## Strain along [0001] under uniaxial stress required for a given transverse strain of BeO (wurtzite)

Question: at which strain along [0001] under uniaxial stress does the transverse strain of BeO (wurtzite) reach -0.262 %, within 0.030 %? Calculations with PBEsol in Quantum ESPRESSO are used to answer it. Only the settings -1.6, -0.8, +0.8 and +1.6 % are accessible to the calculations.

The search starts at -0.8 %, which gives 0.134 %.

The current value is too high. Since a crystal that is stretched in one direction usually shrinks across it, the next run moves to +1.6 %, which gives -0.242 %. The result matches -0.262 % within the tolerance. The search ends here.